Goal: find the biaxial strain in the (11-20) plane at which ScTaS2 (P-3m1) has a mean nearest-neighbour distance of 2.5877 Å (±0.0020 Å). All runs used PBE in VASP. Runs are only available at 0, +1.5, +3 and +4.5 %.

First run at 0 %, result 2.5583 Å. So far the result is too low. Because stretching a crystal usually moves its atoms apart, the setting moves to +1.5 %, which gives 2.5723 Å. The last two runs, joined by a straight line, put the target near +3.2 %. The closest available, +3 %, gives 2.5880 Å. That meets the target of 2.5877 Å within the tolerance, so no further runs are needed.

The table lists every run from above in the order it was made.

| strain (%) | mean nearest-neighbour distance (Å) |
|---|---|
| 0 | 2.5583 |
| 1.5 | 2.5723 |
| 3 | 2.5880 |